We seek a crystal among 11 films with (110) faces that contain titanium with a density of states near the Fermi level of 1.513 states/eV per atom, within 0.030 states/eV per atom. The density of states near the Fermi level is computed for one candidate at a time. The calculations use PBEsol in the unnamed code. From earlier calculations we have the following mean nearest-neighbour distances.

| candidate | crystal structure | film | mean nearest-neighbour distance (Å) |
|---|---|---|---|
| Ti8Mn4C3O3(110) | – | 7 Å, Mn at the surface | 2.02 |
| Ti3Mn3Rh3Ge2Sn(110) | – | 13 Å, Sn at the surface | 2.54 |
| TiAl2Ag(110) | P4/mmm | 4.1 Å | 2.70 |
| Ti5Te2Se2(110) | C2/m | 6.7 Å | 2.53 |
| HfTiSi2Ge2(110) | F222 | 8.6 Å | 2.54 |
| TiAlAg2(110) | P4/mmm | 4.2 Å | 2.66 |
| TiTa4Mo5(110) | P4/mmm | 9.0 Å | 2.69 |
| Ti(110) | fcc | 8.6 Å | 2.75 |
| Hf3TiC4(110) | P4/mmm | 11.4 Å | 2.21 |
| Ti10Ta5Bi3P2(110) | – | 12 Å, P at the surface | 2.74 |
| TiVC2(110) | P4/mmm | 8.4 Å | 2.04 |

Among films with (110) faces that contain titanium, a larger mean nearest-neighbour distance mostly goes with a higher density of states near the Fermi level. Earlier results show this. We use it to pick the next candidate. The search begins with TiVC2(110). It gives 0.321 states/eV per atom. The value is too low. We choose Ti(110), whose mean nearest-neighbour distance is larger, at 2.75 Å. It returns 1.508 states/eV per atom. The result meets 1.513 states/eV per atom. So this crystal is the answer.